For Pt (fcc), the share of Pt replaced by Au is sought that gives a density of 19.919 g/cm³ to within 0.100 g/cm³. Each setting is evaluated with PBEsol in Quantum ESPRESSO 7.5. Calculations are available only at 0, 25, 50, 75 and 100 %, so the question can be answered only for these settings.

At 0 %, the initial calculation yields 21.636 g/cm³. Because the opening run at the extreme end of the range already produced a value above the target, the search could move in one direction only. At 25 % the result was 21.048 g/cm³. According to a linear estimate from the last two runs, the target lies at about 73 %. A run at the nearest available setting, 75 %, gives 19.883 g/cm³. With this value inside the tolerance, no further runs are needed.